Using VASP with PBEsol, we searched for the strain along [001] under uniaxial stress that brought the transverse strain of Nb3MoO8 (C222) to -0.542 %, within a tolerance of 0.050 %. Only the settings -1.5, -0.75, +0.75 and +1.5 % were available for the calculations.

At -0.75 %, the initial run resulted in 0.265 %. The value obtained so far was too high. Since a crystal that is stretched in one direction usually shrinks across it, the search moved to +0.75 %, which gave -0.269 %.

A linear estimate based on the last two runs gave about +1.52 %, and the next calculation was made at the nearest setting, +1.5 %. It gave -0.532 %. The target of -0.542 % was thus met within the tolerance, and no further runs were made.